The question is which biaxial strain in the (100) plane gives Ga2O3 (C2/m) a minimum direct gap of 2.174 eV, within 0.009 eV. It is answered by calculations with PBEsol, carried out in VASP. Calculations are available only at the following settings: -2, -1, 0, +1 and +2 %.

The first run, at 0 %, gives 2.232 eV.

This is too high, and one run does not show which way to move, so a second run is made at +1 %. It gives 2.191 eV.

Continuing in the same direction, the next run is made at +2 %, and gives 2.145 eV.

Neither +1 % nor +2 %, which are neighbouring settings, gives a result within the tolerance, although the target of 2.174 eV lies between their values. The better of the pair is +1 %, giving 2.191 eV. Interpolating linearly, the target would be met at about +1.4 %.